# Selecting among crystals of 5 elements by effective electron mass

Using PBE in VASP 6.6.1, we calculate the effective electron mass of 12 crystals of 5 elements one by one until a value of 0.15 mₑ, within 0.02 mₑ, is found.

Values of band gap for all candidates, known from earlier calculations, are collected in the table below.

```
candidate      structure  band gap (eV)
Mg2Al2GaInO8          Pm           2.63
Y3ZnTlAs2P2         Cmm2           0.98
BaCaWPbO6            I-4           2.71
Al2Ga3SbAs3P          Cm           0.46
Ba4ZrTiSn2O12     I4/mmm           1.80
Cs2AsPH4O8            Pm           4.07
KNaNbSbO6           Pmmm           1.38
CaZrTiPbO6         F-43m           2.48
CdSiGeSnO7            P1           2.10
YScAl2In4N8         Fmm2           0.45
YScAl8In2N12          Cm           2.46
ZnBe2CdTeSe3        Pmm2           0.96
```

Among crystals of 5 elements, a larger band gap mostly goes with a larger effective electron mass, according to earlier results. The search uses this trend. Cs2AsPH4O8 is calculated first and gives an effective electron mass of 0.64 mₑ. To lower the result, we select CdSiGeSnO7, with a smaller band gap of 2.10 eV. Its value is 0.29 mₑ. Drawing a straight line through the last two points gives a band gap of about 1.31 eV for the target. KNaNbSbO6, with 1.38 eV, is the nearest of those left and gives 0.29 mₑ. The value is too high. We therefore turn to ZnBe2CdTeSe3, whose band gap is smaller at 0.96 eV, and obtain 0.15 mₑ. This crystal is therefore the one sought, found after four runs.